We want the biaxial strain in the (001) plane that brings the strain normal to the plane of MgSiAs2 (I-42d) to 4.301 %, give or take 0.400 %. Calculations with r2SCAN+D3(BJ), run in VASP 6.6.1, are used to find it. Runs can only be done at -3, -1.5, +1.5 and +3 %. Nothing in between is available.

The first run, at +3 %, gives -4.642 %.

Current result too low. Physically, a crystal that is stretched in a plane usually gets thinner across it. That points towards -1.5 %, which returns 2.137 %.

By a linear estimate the target sits at about -2.9 %, so the next run is at the nearest available setting, -3 %. Result: 4.159 %.

Inside the tolerance, so no further runs are needed. Three runs in all.